The question is at which share of P replaced by As the volume per atom of AlIn3SbP3 (Amm2) equals 27.195 Å³, to within 0.100 Å³. It is answered by r2SCAN calculations carried out in VASP. Runs are available only at the following settings: 0, 33.3, 66.7, 83.3 and 100 %.

First run: setting 0 %, result 26.521 Å³.
The initial run, at the outermost available setting, gave a value that is too low. One side of the range is left. 33.3 % is tried next and yields 27.211 Å³.
This is within the tolerance, and the search ends.
Between the calculated points, 27.195 Å³ would be reached near 32.5 %, as obtained by interpolation.